Looking for the share of Rh replaced by Al that puts the volume per atom of ScRh3 (Cu3Au type) at 15.72 Å³ to within 0.10 Å³, using PET-OMAD-S calculations in UPET. The available settings are limited to 0, 33.3, 66.7, 83.3 and 100 %, and the answer must be sought among these.

Run 1 at 33.3 % gives 14.54 Å³. Below target. A second run at 0 % should show the direction. It gives 14.47 Å³. That went the wrong direction. Next is 83.3 % on the other side, which gives 16.28 Å³. The linear estimate says about 58 %. We ran the nearest available setting, 66.7 %, and got 15.71 Å³. Close enough to 15.72 Å³, so we're done.